Which of 13 crystals of space group I-42d has a density of 3.1 g/cm³, within 0.2 g/cm³? The density is calculated with MS1 in VASP for one candidate at a time. Each candidate's mean atomic mass is known beforehand and appears in the table below.

```
candidate  mean atomic mass (u)
MgGeAs2                   61.69
Al2GeSe                   51.39
SiPbAs2                   96.28
GaAuTe2                  130.47
SiPbP2                    74.31
MgGeN2                    31.24
GeSnAs2                   85.30
MgGeP2                    39.72
GePbAs2                  107.42
SiS2                      30.74
BeGeN2                    27.41
GePbP2                    85.44
CaTiN2                    28.99
```

Earlier results for crystals of space group I-42d show that those with a higher mean atomic mass mostly have a higher density, which guides the choice among these candidates.

1. For SiS2, the first candidate, the result is 2.2 g/cm³.
2. That is too low, so a crystal with a higher mean atomic mass comes next: Al2GeSe, whose mean atomic mass is 51.39 u. It gives 3.6 g/cm³.
3. By a linear estimate from the last two results, the target corresponds to a mean atomic mass of about 44.02 u. The closest remaining candidate, MgGeP2 at 39.72 u, gives 3.0 g/cm³.

Since this is within the tolerance of the target value, this crystal is the one that was looked for, found after three runs.